Which of the crystals of space group Imm2 that contain sulfur reaches a target band gap

We search 10 crystals of space group Imm2 that contain sulfur for one with a band gap of 0.37 eV within 0.07 eV, calculating the band gap with WC in GPAW 26.7.0 for one candidate at a time. A relaxation with r2SCAN provides the crystal structures used here.

Each candidate's mean atomic mass, known in advance, appears in the table below.

```
candidate	mean atomic mass (u)
Ga2Se2S	66
MgAl2In2CdS8	48
GeBi2Te2S2	116
GaSbTeS2	77
GaBiTeS2	94
Cd3TeSeS	96
In2Se2S	84
ScGeBiTe2S2	92
Al2Se2S	49
Sc2GeTe2S2	69
```

Among crystals of space group Imm2 that contain sulfur, a higher mean atomic mass mostly goes with a smaller band gap in earlier results. We use this trend to choose the next candidate.

Starting with GeBi2Te2S2, we find a band gap of 0.00 eV. Since the result is too low, the next candidate has a lower mean atomic mass. For Cd3TeSeS (96 u), we obtain 0.36 eV. This crystal meets the requirement, and no further candidates need checking.